# A wanted Young's modulus among crystals of the CdI2 type: search notes

Target: a Young's modulus of 42 GPa (tolerance 1 GPa) among 8 crystals of the CdI2 type. I run rVV10 in the unnamed code on one candidate after another.

I collect the volume per atom of each candidate from earlier calculations in the table below.

| candidate | volume per atom (Å³) |
|---|---|
| MoTe2 | 26.58 |
| MoSe2 | 21.22 |
| SnSe2 | 27.02 |
| HfSe2 | 25.77 |
| SiSe2 | 22.31 |
| MgCl2 | 22.33 |
| GeSe2 | 23.54 |
| PtS2 | 19.09 |

My choice follows earlier results for crystals of the CdI2 type, in which a larger volume per atom mostly came with a lower Young's modulus. For MoSe2, the first candidate, the Young's modulus is 68 GPa. That is above the target. I move to a larger volume per atom and take HfSe2 (25.77 Å³), which gives 57 GPa. Too high, so next a crystal with a larger volume per atom: SnSe2, at 27.02 Å³. It gives 43 GPa. That is the one. I stop here.